We look for the pressure at which Cd4TeSeS2 (Pm) has a mean nearest-neighbour distance of 2.567 Å, within 0.001 Å. The runs use PBE+D3(BJ) in CP2K. We can only run the calculations at 0, 0.5, 1, 1.5 and 2 GPa.

First run: 0 GPa, giving 2.589 Å. The current value is too high, and pressure usually brings the atoms closer together. We therefore try 0.5 GPa and get 2.582 Å. A straight line through the last two points gives about 1.57 GPa. The nearest available setting is 1.5 GPa. It yields 2.567 Å. This lies within the tolerance of the target. The search took three runs.